Here we want to know what strain along [110] under uniaxial stress brings the density of BaSnO3 (cubic perovskite) to 6.900 g/cm³, within a tolerance of 0.006 g/cm³. Each step is a calculation with PBE+rVV10L using VASP. Before you choose, check which settings are available. The calculations exist only for -1.5, -0.75, 0, +0.75 and +1.5 %.

To begin, a run at 0 % yields 6.960 g/cm³.

So far the value is too high. Since stretching a crystal usually lowers its density, the next setting should lie on the side this points to, so we try +0.75 %. It gives 6.931 g/cm³.

Using a straight line through the two latest results, the estimate is about +1.55 %. The closest setting we can use is +1.5 %, and it yields 6.903 g/cm³.

This result is close enough to the target of 6.900 g/cm³, and the search stops here after three runs.